At what pressure does Al2O3 (R-3c) have a band gap of 9.2 eV, within 0.1 eV? PBE0@PBE runs in GPAW 26.7.0 are used to find out. The crystal structures were relaxed beforehand with PBEsol. Runs are possible only at 0, 5, 10, 15 and 20 GPa.

The first run, at 0 GPa, gives 8.7 eV. Already at an end of the range, the first run gave a value that is too low. That leaves settings on one side only. Next is 5 GPa, which gives 8.9 eV. Going the same way, the search continues at 15 GPa. Result: 9.4 eV. The last two results, joined by a straight line, point to about 11.0 GPa. At 10 GPa, the closest setting, the value is 9.2 eV. Here the search ends, since the result is within the tolerance.